At which biaxial strain in the (0001) plane does the volume per atom of IrRu3 (P3m1) reach 13.24 Å³, within 0.03 Å³? This is answered here by calculations with r2SCAN in VASP 6.6.1. For reference, the available settings are -3.6, -2.4, -1.2 and 0 %, and no others.

At 0 %, the first calculation yields 13.69 Å³.

A value that is too high calls for a change of setting, and stretching a crystal usually gives it more volume. The next choice is -1.2 %, with a result of 13.46 Å³.

The last two points define a straight line that meets the target at about -2.3 %. At -2.4 %, the closest available setting, the value is 13.22 Å³.

That is close enough to the target of 13.24 Å³, and the search stops here.